Which of 13 crystals that contain titanium has a density of states near the Fermi level of 0.43 states/eV per atom, within 0.03 states/eV per atom? The density of states near the Fermi level is calculated with PBE in FLEUR, one candidate at a time. The crystal structures used here had previously been relaxed with PBEsol. As a guide, the following table gives the mean atomic mass of each crystal, already known.

| candidate | structure | mean atomic mass (u) |
|---|---|---|
| Ti2CuW3 | C2 | 118.47 |
| ZrTiN2 | R-3m | 41.78 |
| TiCu2W | P4/mmm | 89.70 |
| TiW3 | R-3m | 149.85 |
| TiSnN2 | R-3m | 48.65 |
| TiTa2Si6 | C222 | 64.25 |
| ZrTiC2 | P4/mmm | 40.78 |
| HfTiGe2 | P4/mmm | 92.90 |
| TiTaSiGe | Pmm2 | 82.38 |
| TiPdSi | P4/nmm | 60.79 |
| ZrTiGe2 | R-3m | 71.09 |
| TiMoC | R3m | 51.94 |
| Ti4NbN5 | Immm | 35.44 |

In crystals that contain titanium, as earlier calculations show, a higher mean atomic mass mostly coincides with a higher density of states near the Fermi level. The search takes this tendency as its guide.

For TiCu2W, the first crystal examined, the result is 1.03 states/eV per atom.

The result exceeds the target, and the search turns to a lower mean atomic mass. The choice is Ti4NbN5, at 35.44 u, which yields 0.43 states/eV per atom.

That matches the target of 0.43 states/eV per atom, so this crystal is the one being looked for.